### Al2Ga2SiO8 (C2/m): strain normal to the plane against biaxial strain in the (001) plane

For Al2Ga2SiO8 (C2/m), the strain normal to the plane is to be brought to 0.55 % within 0.10 % by choosing the biaxial strain in the (001) plane. Runs use PBE in VASP 6.6.1. The available settings are -1.6, -0.8, +0.8 and +1.6 %, and no others.

First run at +1.6 %: the result is -0.92 %. +0.8 % is tried next because the value so far is too low and a crystal that is stretched in a plane usually gets thinner across it. The result is -0.47 %. A straight line through the two latest points meets the target at roughly -1.01 %. Next is -0.8 %, the nearest available, giving 0.49 %. That is within the tolerance, so the search ends here.